### Screening crystals that contain nitrogen for a target density

Among 14 crystals that contain nitrogen, a crystal with a density of 7.499 g/cm³, within 0.400 g/cm³, was sought. Candidates were calculated one after another using rev-vdW-DF2 in CP2K 2026.2. Values of mean atomic mass, available in advance for all candidates, are listed here.

| candidate | mean atomic mass (u) |
|---|---|
| Hf4CN2 (I4/mmm) | 107.7 |
| TaNF (P3m1) | 71.3 |
| ZnSnN2 (P2_1/c) | 53.0 |
| BN (zinc blende) | 12.4 |
| Al2B2PN3 (P-6m2) | 18.6 |
| TaMoN2 (P-6m2) | 76.2 |
| B4Sb2AsN (R3m) | 47.0 |
| Ti2NbMoN4 (P2/m) | 42.6 |
| ZrSi5N8 (I-4) | 24.6 |
| ScInN2 (Amm2) | 46.9 |
| ScAlN2 (R-3m) | 25.0 |
| YAlGaN3 (P2_1) | 37.9 |
| AlN (wurtzite) | 20.5 |
| Zn3WN4 (Pmn2_1) | 54.5 |

Among crystals that contain nitrogen, a higher mean atomic mass had mostly gone with a higher density in earlier results, and the choice was guided by this.

For the first candidate, ZnSnN2, the calculated density was 5.967 g/cm³. The result was below the target, so the next candidate had a higher mean atomic mass. This was Zn3WN4 (54.5 u), which gave 7.266 g/cm³. This crystal met the tolerance, and the search ended with it. In total, two runs were made.